We now ask at which biaxial strain in the (100) plane the mean nearest-neighbour distance of Al5GaSb4AsP (Pm) reaches 2.565 Å, to within 0.001 Å, and we answer this with calculations using PBE in VASP. The calculations, however, can be carried out only at -0.75, 0, +0.75 and +1.5 %, so any answer has to come from among these settings.

Starting at 0 %, we obtain 2.546 Å.

So far the result is too low. Physics tells us that stretching a crystal usually moves its atoms apart, and following that hint we move to +0.75 %, where the value comes out at 2.556 Å.

If we draw a straight line through the last two results, it meets the target at roughly +1.42 %. We therefore run at +1.5 %, the closest setting available, and obtain 2.565 Å.

The result therefore lies close enough to the target of 2.565 Å, and we stop after three runs.